Strain along [010] under uniaxial stress required for a given volume per atom of NaAuO2 (Cmcm)

This search looks for the strain along [010] under uniaxial stress that gives NaAuO2 (Cmcm) a volume per atom of 14.925 Å³, allowing 0.009 Å³. All runs are done in VASP with PBEsol. The available settings are restricted to 0, +1, +2 and +3 %.

The first run, at 0 %, gives 14.863 Å³. So far the result is too low. It is known that stretching a crystal usually gives it more volume. The next setting is therefore +1 %, and it yields 14.903 Å³. The last two runs define a straight line that meets the target at about +1.5 %. At +2 %, the nearest setting available, the result is 14.950 Å³. The target of 14.925 Å³ lies between the results for +1 % and +2 %, two neighbouring settings, but neither result is within the tolerance. The search ends without a match. The closest result is 14.903 Å³, from +1 %. A straight line between the two results reaches 14.925 Å³ at about +1.5 %.